This section asks what pressure brings the lattice parameter a of Pd4SiGe3 (Pm) to 5.6318 Å. A tolerance of 0.0070 Å applies, and the calculations use LDA in SIESTA. Calculations are available only at 0, 5, 10 and 20 GPa.

At 5 GPa, the first calculation gives 5.6706 Å. So far the value is too high. The relevant fact is that pressure usually shortens the lattice parameters. Accordingly, 10 GPa is tried next. Its result is 5.6319 Å. This meets the target of 5.6318 Å within the tolerance. Two runs were needed in total.